# A survey of crystals that contain cadmium for a target formation energy

Calculations with MACE, using MACE-MPA-0+D3(BJ), are performed candidate by candidate in order to find which of 11 crystals that contain cadmium has a formation energy of -0.748 eV/atom, within 0.070 eV/atom. The mean nearest-neighbour distance of every candidate is already known from previous calculations. The values are as follows.

```
candidate     structure  mean nearest-neighbour distance (Å)
TiCd2SiO6         Fm-3m                               1.9647
MgCdCl4            C2/m                               2.5378
CdAl2O4          spinel                               1.9686
Zn3CdSn2O6         Pmm2                               2.0247
MgTiCdSnO6           R3                               2.0118
GaIn3Cd2O8         R-3m                               2.1122
Zn5CdS6            P3m1                               2.3425
MgCd2HgS4            Cm                               2.4919
ZnCdSiO4     I2_12_12_1                               1.7763
Zn3Cd2Se2S3         R3m                               2.4085
Zn2CdSe3         Cmc2_1                               2.4909
```

In earlier results for crystals that contain cadmium, the mean nearest-neighbour distances and formation energies have mostly risen together, a larger mean nearest-neighbour distance usually meaning a higher formation energy. The selection follows this pattern.

We begin with ZnCdSiO4, which gives -2.085 eV/atom. The next candidate, Zn5CdS6, has a larger mean nearest-neighbour distance, namely 2.3425 Å, since the last result was too low. Its value is -0.823 eV/atom. A linear estimate places the target at a mean nearest-neighbour distance of about 2.3761 Å, and the remaining candidate nearest to it is Zn3Cd2Se2S3, whose mean nearest-neighbour distance is 2.4085 Å. Its result is -0.699 eV/atom. This crystal therefore meets the requirement, and the search is complete.